## Finding a chosen density among crystals of three elements

Which of 13 crystals of three elements has a density of 14.41 g/cm³, within 0.30 g/cm³? The density is calculated for one candidate at a time. The calculations use r2SCAN in the unnamed plane-wave code.

Each candidate comes with a known mean atomic mass. The values are listed here.

```
candidate  structure  mean atomic mass (u)
K2PtCl4       P4/mmm                    59
ZrTi3Re8        P3m1                   144
TaNbGe          P3m1                   115
Ga7Sb4As3         Cm                    86
MnNiSn      P6_3/mmc                    77
Ti8Si7Ge        Pmmm                    41
Al5GaP6         P3m1                    33
ZrAlC2          R-3m                    36
NbAsSe4         Cmmm                    81
Ti5SnAs6        C2/m                    67
LaPd2Sb2      P4/nmm                   119
Zn3As2P4       P-43m                    52
BePbP2           R3m                    70
```

Among crystals of three elements, a higher mean atomic mass mostly goes with a higher density. Earlier results show this. We use it to pick the next candidate.

The search begins with Al5GaP6. The density is 2.63 g/cm³. The value is too low. The next crystal, ZrTi3Re8, has a higher mean atomic mass: 144 u. It gives 14.51 g/cm³. This is the crystal we were looking for.